### Finding the biaxial strain in the (010) plane that gives GaFe2N (P2_1) the wanted density

The density of GaFe2N (P2_1) should come to 7.73 g/cm³, within 0.01 g/cm³. I searched for the biaxial strain in the (010) plane that does this, using PBEsol in VASP. We can only run it at 0, +1, +2 and +3 %.

I started at +3 %. That gave 7.60 g/cm³. The value so far is too low. We know that stretching a crystal usually lowers its density. So I tried +2 % next. It gives 7.65 g/cm³.

A straight line through the two latest results hits the target near +0.4 %. The nearest setting is 0 %, and there the result was 7.82 g/cm³. From the last two runs, a linear estimate gives roughly +1.1 %. So I ran +1 %, the nearest setting. That gave 7.73 g/cm³. This lies within the tolerance of the target. The search took four runs.

The table below lists every run in order.

```
strain (%)	density (g/cm³)
3	7.60
2	7.65
0	7.82
1	7.73
```